**Screening crystals of three elements for a given maximum zone-centre phonon frequency without LO shift**

Which of the 16 crystals of three elements has a maximum zone-centre phonon frequency without LO shift of 344 cm⁻¹, to within 20 cm⁻¹? Calculations with PET-OMat-S+D3(BJ) in UPET answer this, taking one candidate at a time. For each candidate, the mean nearest-neighbour distance is available from earlier calculations. The values are these:

```
candidate     structure  mean nearest-neighbour distance (Å)
Ga4As3P           P-43m                                2.411
CaCdBr4            C2/m                                2.826
In4Te3S3             Cm                                2.616
HfPtGe     half-Heusler                                2.651
LaLuO3            P-6m2                                2.287
NaInSe2            R-3m                                2.826
B2PN                 Cm                                1.603
NbInC2           P6_3mc                                2.061
In5Sb2As3            C2                                2.688
V2Cd2O7           Fd-3m                                1.961
GeSnO4             Cmmm                                1.941
PSeS               C2/m                                2.211
GaAsP2               Cm                                2.360
NbRuBi     half-Heusler                                2.711
K3Na2Cl5           Immm                                2.904
SnSiO4             Cmmm                                1.843
```

Among crystals of three elements, a larger mean nearest-neighbour distance has in earlier results mostly gone with a lower maximum zone-centre phonon frequency without LO shift. The choice of candidates follows this rule. NaInSe2 is calculated first. Its maximum zone-centre phonon frequency without LO shift is 205 cm⁻¹. Since the value lies below the target, HfPtGe is chosen for its smaller mean nearest-neighbour distance of 2.651 Å. It yields 180 cm⁻¹. For HfPtGe the value departs from the target against the expected trend. Factors other than the mean nearest-neighbour distance evidently contribute, and the search proceeds. Since the value lies below the target, Ga4As3P is chosen for its smaller mean nearest-neighbour distance of 2.411 Å. It yields 336 cm⁻¹. This crystal is the one sought, and the search ends after three runs.